This search looks for the pressure that gives CoNiSi4 (P4/mmm) a mean nearest-neighbour distance of 2.2598 Å, within 0.0010 Å. All runs use LDA in CP2K 2026.2. The available settings are 0, 1.5, 3 and 6 GPa, and no others can be run.

The first run, at 0 GPa, gives 2.2823 Å. So far the result is too high. The physics helps here: pressure usually brings the atoms closer together. Following that, we go to 1.5 GPa, which gives 2.2766 Å. A linear estimate based on the last two runs lands at about 5.9 GPa. The run at the nearest setting, 6 GPa, gives 2.2603 Å. The target of 2.2598 Å is met within the tolerance, and the search ends here.